This search looks for a crystal with a transverse speed of sound of 2.1 km/s, within 0.1 km/s, among 11 crystals of space group P4/mmm. Each candidate is calculated separately with PET-OMat-S as implemented in UPET.

The table below gives the known mean atomic mass of every candidate.

| candidate | mean atomic mass (u) |
|---|---|
| Fe4CoNi5 | 57.6 |
| Pd4SiGe | 87.7 |
| Al6CoNi4Pt | 54.2 |
| ZrTi3Nb2N6 | 42.1 |
| Fe4Ni2PdPt | 80.3 |
| In4AuPd | 127.1 |
| CsYSn2O6 | 55.5 |
| ZnPt | 130.2 |
| MgNbPt2 | 126.8 |
| In4CuAu | 120.0 |
| NaHgCl2 | 73.6 |

For crystals of space group P4/mmm, earlier results indicate that the transverse speed of sound is mostly lower where the mean atomic mass is higher. This trend is used to select the next candidate. Starting with ZrTi3Nb2N6, the calculated transverse speed of sound is 4.4 km/s. This is above the target, so a crystal with a higher mean atomic mass is taken next: In4CuAu, with a mean atomic mass of 120.0 u. It gives 1.6 km/s. Since the value falls short of the target, the search moves to a lower mean atomic mass and takes Pd4SiGe (87.7 u). Its result is 2.1 km/s. The calculation for Pd4SiGe yields 2.1 km/s and thereby meets the target, after three runs.